The question here is at which pressure the volume per atom of Sn3Te2Se (I4/mmm) reaches 27.958 Å³, within 0.100 Å³. I answered it with mBEEF calculations in VASP. I could run the calculations only at the following settings: 0, 1, 2, 3 and 4 GPa.

The starting point was 1 GPa, where the value came out as 29.619 Å³. The last result was too high, and because pressure lowers the volume per atom, the following run used 3 GPa. It returned 28.451 Å³. From a straight line through the previous two runs, I estimated about 3.8 GPa. The nearest setting available was 4 GPa, where the value came out as 27.988 Å³. This is within the tolerance, so the search ended there after three runs.